Search over biaxial strain in the (010) plane for a specified density of W3MoSe8 (Imm2)

Target for this series: a density of 8.36 g/cm³ for W3MoSe8 (Imm2), within 0.03 g/cm³, by adjusting the biaxial strain in the (010) plane. Calculations are done with PET-MAD-S 1.6+D3(BJ) in UPET 0.3.1. Calculations could be carried out only at the following settings: -2, -1, 0, +1 and +2 %.

At -2 %, the result was 8.80 g/cm³. It is known that stretching a crystal usually lowers its density. As the present value is too high, the search moved to -1 %, which gave 8.67 g/cm³. A straight line through the last two runs reaches the target at about +1.4 %. The nearest available setting, +1 %, gave 8.37 g/cm³. The target is thus met within the tolerance, and the search concludes.